### Search for a given electronic permittivity among crystals that contain indium

The question was which of 12 crystals that contain indium had an electronic permittivity of 3.1, within 0.2. The electronic permittivity was calculated for one candidate at a time with PBEsol in VASP 6.6.1. Values of minimum direct gap from earlier calculations were available for all candidates and are given below.

| candidate | structure | minimum direct gap (eV) |
|---|---|---|
| Al5InP6 | P31m | 2.1 |
| ScInN2 | R3m | 1.3 |
| CsRbLiInCl6 | F-43m | 2.9 |
| InF3 | R-3c | 4.2 |
| VInO4 | C2/m | 3.0 |
| YScIn2N4 | R3m | 1.4 |
| Hf2In2O7 | C2/m | 2.6 |
| LiInS2 | I4_1/amd | 1.5 |
| ScGaInBN4 | P2/m | 1.7 |
| Li2ScInO4 | P-3m1 | 2.4 |
| ScInAg2O4 | P-3m1 | 1.5 |
| Sr2TaInO6 | I4/m | 4.2 |

In earlier results for crystals that contain indium, those with a larger minimum direct gap tended to have a lower electronic permittivity. Candidates were chosen with this in mind. The first candidate was Li2ScInO4, whose electronic permittivity came out as 3.7. To bring the value down, CsRbLiInCl6 was calculated next, its minimum direct gap being 2.9 eV and thus larger. The result was 3.1. The crystal therefore met the requirement, and the search stopped here.